# Picking a crystal by its density: a look at crystals of space group R3m

Among 11 crystals of space group R3m, we calculate the density of one candidate at a time with PET-MAD-S 1.6 in UPET, looking for one within 0.20 g/cm³ of 5.84 g/cm³.

The mean atomic mass of every candidate is already known:

```
candidate  mean atomic mass (u)
YNbCS                      56.5
B2SbP                      43.6
ZrHfGeN                    89.1
GaBP2                      35.6
GaIn3Sb4                  112.7
HgSnBi2                   184.3
AlIn3AsN3                  61.0
Ti2Si3C5                   24.0
Al3In2P4N                  44.8
Ga6InSb7                   99.0
TiTaNb2N4                  58.8
```

Past results for crystals of space group R3m point the way, since a higher mean atomic mass in these crystals has mostly come with a higher density.

We start with B2SbP, which comes out at 4.92 g/cm³. The value lies below the target. A crystal with a higher mean atomic mass should help, so AlIn3AsN3 (61.0 u) is next, giving 6.04 g/cm³. That matches the target of 5.84 g/cm³, so this crystal is the one the search was after.